## Selection among crystals that contain vanadium by maximum atomic spin moment

The task is to find which of 8 crystals that contain vanadium has a maximum atomic spin moment of 0.69 μB, within 0.03 μB. The maximum atomic spin moment is calculated for one candidate at a time with PBE in FLEUR. Geometries were taken from a prior relaxation with PBE+D3(BJ).

The density of states near the Fermi level of each candidate is known from earlier calculations and is listed below.

| candidate | structure | DOS within 0.2 eV of the Fermi level (states/eV per atom) |
|---|---|---|
| VSnSeS3 | P3m1 | 0.39 |
| VMoS4 | P-6m2 | 0.32 |
| VPtSe4 | P2/m | 0.50 |
| HfVS4 | P2/m | 0.46 |
| HfVTe4 | P2/m | 0.49 |
| VPtTe4 | P2/m | 0.59 |
| V2Se3S | P3m1 | 0.42 |
| VSnSe2S2 | C2/m | 0.56 |

Among crystals that contain vanadium, a higher density of states near the Fermi level has in earlier results mostly gone with a larger maximum atomic spin moment, and the choice is made accordingly.

Starting with VPtSe4, the calculated maximum atomic spin moment is 1.28 μB. The result is too high. The next candidate therefore has a lower density of states near the Fermi level: VMoS4, at 0.32 states/eV per atom, which gives 0.63 μB. The result is too low. The next candidate therefore has a higher density of states near the Fermi level: VSnSeS3, at 0.39 states/eV per atom, which gives 1.16 μB. With a target of 0.69 μB, the search yields no match after three runs. The results and the guiding rule indicate a density of states near the Fermi level between 0.32 states/eV per atom and 0.39 states/eV per atom for the wanted crystal, but the untried candidates all lie outside this interval. The result nearest to it was that of VMoS4, 0.63 μB.